Crystals of space group Pm that contain oxygen: identification of a crystal with a specified band gap

Among 12 crystals of space group Pm that contain oxygen, a crystal with a band gap of 1.16 eV, within 0.10 eV, was sought. The band gap was calculated for one candidate at a time with PBE in CP2K 2026.2. Values of the formation energy from earlier calculations are collected below for all candidates.

| candidate | formation energy (eV/atom) |
|---|---|
| LaLuAl2O6 | -2.9947 |
| K2Y2S3O | -2.1094 |
| Rb2Y2S3O | -2.0658 |
| ZrNb2Pb3O9 | -2.1317 |
| InAuH2O4 | -0.7340 |
| TaNb3O10 | -2.6361 |
| ZrSi3O8 | -2.6693 |
| SrZrSnPbO6 | -2.2747 |
| ZrHfNb2O8 | -2.8963 |
| Cs2Y2S3O | -2.0275 |
| MgCd7O8 | -1.1852 |
| YAuH2O4 | -1.3562 |

For crystals of space group Pm that contain oxygen, earlier results indicate that the band gap tends to be smaller when the formation energy is higher. This was used to select the next candidate.

The search starts with InAuH2O4, which gives 0.00 eV.

Since the value falls short of the target, YAuH2O4 was taken next because of its lower formation energy of -1.3562 eV/atom. The result is 0.00 eV.

This is below the target, so a crystal with a lower formation energy was chosen next: Cs2Y2S3O, whose formation energy is -2.0275 eV/atom. It gives 1.99 eV.

The search was stopped after three runs. According to the results so far and the rule used to select candidates, the sought crystal should have a formation energy in the range -2.0275 eV/atom to -1.3562 eV/atom. No untried candidate lies in this range, and the closest value obtained was 1.99 eV, for Cs2Y2S3O.